The task was to find the strain along [111] under uniaxial stress that brought the uniaxial stress of CeO2 (fluorite) to 1.70 GPa, within 0.30 GPa. Calculations were done with PBEsol in GPAW. Only the settings -2, -1, +1 and +2 % were accessible to the calculations.

The first run, at -2 %, gave -3.40 GPa.

+1 % came next and gave 1.58 GPa. It was chosen because the value had been too low and more stretching needs more tensile stress.

It was within the tolerance, so the search stopped there.